This section describes a search for the biaxial strain in the (001) plane that brings the density of Si2N2O (Cmc2_1) to 2.93 g/cm³, within a tolerance of 0.01 g/cm³. All runs used PBEsol in VASP 6.6.1. Runs could be performed only at -4.5, -3, -1.5 and 0 %.

The first run, at 0 %, gives 2.77 g/cm³. Our value is too low. We know that stretching a crystal usually lowers its density, so the next setting to try is −1.5 %, and it yields 2.85 g/cm³. The linear estimate based on the last two runs is about −3.0 %. At −3 %, the nearest setting available, the result is 2.93 g/cm³. That result lies within the tolerance, so the search stops after three runs.